Screening crystals of space group R-3m for a target minimum direct gap

To find which of 14 crystals of space group R-3m had a minimum direct gap of 0.91 eV (tolerance 0.20 eV), I calculated the minimum direct gap candidate by candidate using VASP with rSCAN. I used structures that had been relaxed beforehand with PBE.

Here is the mean atomic mass for each candidate, which was known beforehand.

```json
[
  {"candidate": "MgZnO2", "mean atomic mass (u)": 30.4},
  {"candidate": "AlIn3Cd2O8", "mean atomic mass (u)": 51.7},
  {"candidate": "Sr2BrN", "mean atomic mass (u)": 67.3},
  {"candidate": "InCuO2", "mean atomic mass (u)": 52.6},
  {"candidate": "Sc4AlN5", "mean atomic mass (u)": 27.7},
  {"candidate": "BaNb2V2O11", "mean atomic mass (u)": 37.6},
  {"candidate": "NaYO2", "mean atomic mass (u)": 36.0},
  {"candidate": "Si4Ge", "mean atomic mass (u)": 37.0},
  {"candidate": "NaScO2", "mean atomic mass (u)": 25.0},
  {"candidate": "AlIn4N5", "mean atomic mass (u)": 55.6},
  {"candidate": "Si3Ge3N8", "mean atomic mass (u)": 29.6},
  {"candidate": "Si5GeN8", "mean atomic mass (u)": 23.2},
  {"candidate": "NaLaO2", "mean atomic mass (u)": 48.5},
  {"candidate": "Mg4Zn3O7", "mean atomic mass (u)": 29.0}
]
```

In earlier results for crystals of space group R-3m, the minimum direct gap was mostly smaller when the mean atomic mass was higher, which I used to pick the next candidate.

The search began with Si3Ge3N8, for which I got 3.10 eV.

That was too high, so I took a crystal with a higher mean atomic mass next: AlIn3Cd2O8, with a mean atomic mass of 51.7 u. It gave 1.55 eV.

The last two points, on a straight line, pointed to a mean atomic mass of about 60.8 u. Among the remaining crystals, AlIn4N5 with 55.6 u was closest. It gave 0.83 eV.

The result was within the tolerance, so the search among the crystals ended here after three runs.